Selection by bulk modulus among crystals that contain lithium

This section searches 16 crystals that contain lithium for one whose bulk modulus is 85 GPa, within 4 GPa. Each candidate is calculated separately with SevenNet-0 in SevenNet. For each candidate, the formation energy has been determined in earlier calculations:

```
candidate              formation energy (eV/atom)
Li2TaNbO6 (R-3)                             -2.61
Li3AlGa2S5O (Cm)                            -1.15
LiGaSn2O6 (R3)                              -1.75
LiCuAgTeS3I (P1)                            -0.37
LiTaNbAgO6 (R3)                             -2.25
LiBiTe2 (R-3m)                              -0.56
LiNbS2 (P-3m1)                              -1.04
Li6Hf2Se7 (C2/c)                            -1.27
Li2MgSnSe2S2 (Pc)                           -1.00
Li2Zn3Te4 (P-43m)                           -0.66
Li3LaBiP (P3m1)                             -0.85
Ba2LiRuO6 (Fm-3m)                           -1.91
Li2Ga2TeO3 (C2)                             -1.57
LiNbS2 (P-6m2)                              -1.03
LiScO2 (Pnma)                               -2.98
NaLi2Lu3Rh3Sb3 (Imm2)                       -0.67
```

For crystals that contain lithium, a higher formation energy has in earlier results usually been accompanied by a lower bulk modulus. The next candidate was selected accordingly.

The first candidate is LiTaNbAgO6, with a calculated bulk modulus of 102 GPa. This result is too high, so a crystal with a higher formation energy is taken next: Ba2LiRuO6, with -1.91 eV/atom. It gives 86 GPa. This crystal is therefore the one sought.